Identifying, among crystals of two elements, a crystal with a specified volume per atom

The search covers 9 crystals of two elements, of which one with a volume per atom of 37.40 Å³, to within 0.80 Å³, is required. Each candidate is calculated individually with LAK in VASP.

The following table lists the candidates together with their known mean atomic mass.

```
candidate,mean atomic mass (u)
PbSe (rock salt),143
ZnS (zinc blende),49
Ti3In (Fm-3m),65
PbTe (rock salt),167
CdTe (zinc blende),120
TlSn (P4/mmm),162
ZnSe (zinc blende),72
NiTc (WC type),78
PdGe (CsCl type),90
```

For crystals of two elements, earlier results suggest that a higher mean atomic mass usually accompanies a larger volume per atom, and the candidates are chosen with this in mind. The first candidate is Ti3In, for which the volume per atom comes out as 18.86 Å³. The result lies below the target. A candidate with a higher mean atomic mass is therefore selected, namely TlSn, at 162 u, and its calculation yields 32.94 Å³. Being too low, this value points to a crystal with a higher mean atomic mass. PbTe, with 167 u, is calculated next and gives 37.78 Å³. This crystal thus satisfies the criterion, and the search ends here.